A search among crystals of space group P2_1/m for a prescribed density of states near the Fermi level

Calculations with LDA in GPAW 26.7.0 are used to identify which of 8 crystals of space group P2_1/m has a density of states near the Fermi level of 0.266 states/eV per atom, within 0.004 states/eV per atom. The candidates are treated one at a time. The calculations were performed on structures relaxed beforehand with PBE.

Prior to the search, the mean atomic mass of each candidate is known. These values are given below.

\begin{tabular}{lr}
\hline
candidate & mean atomic mass (u) \\
\hline
CoPtSiGe & 88.68 \\
PdPtSiGe & 100.55 \\
NiPtSiGe & 88.62 \\
Ni2SiGe & 54.53 \\
Nb2Se3 & 84.55 \\
NiPdSi2 & 55.32 \\
PdPtSi2 & 89.42 \\
HfTiSi2 & 70.63 \\
\hline
\end{tabular}

For crystals of space group P2_1/m, earlier results indicate that the density of states near the Fermi level is mostly lower where the mean atomic mass is higher. The choice of the next candidate follows this.

The search begins with NiPtSiGe, which gives 0.373 states/eV per atom. With the value too high, PdPtSi2 is chosen next for its higher mean atomic mass of 89.42 u. Its result is 0.267 states/eV per atom. Having reached the target after two runs, the search ends with this crystal.